At what pressure does the lattice parameter a of AlGaSbAs (R3m) come to 4.191 Å, within a tolerance of 0.003 Å? Calculations with PBE in CP2K are used to find out. For this question the available runs cover 0, 1, 2 and 3 GPa only.

The opening run is made at 0 GPa and comes out at 4.236 Å.

So far the result is too high. It is known that pressure usually shortens the lattice parameters, so 2 GPa is the natural next step, and it gives 4.190 Å. This result lies within the tolerance, and the search ends.